## A wanted minimum direct gap for SrTiO3 (P4mm), reached by changing the biaxial strain in the (001) plane

This search looks for the biaxial strain in the (001) plane that gives SrTiO3 (P4mm) a minimum direct gap of 3.776 eV, within 0.020 eV. All runs use G0W0@LDA in ABINIT. Geometry relaxation was done separately, using PBEsol. Calculations can be done for -0.8, 0, +0.8 and +1.6 % and for no other settings.

The first run is at 0 %. It gives 3.909 eV.

Above target. With one point the trend is unknown, so -0.8 % is tried next. Result: 4.089 eV.

Drawing a straight line through the two latest runs points to about +0.59 %. So the next run is at +0.8 %, which gives 3.767 eV.

This is within the tolerance. The search ends here.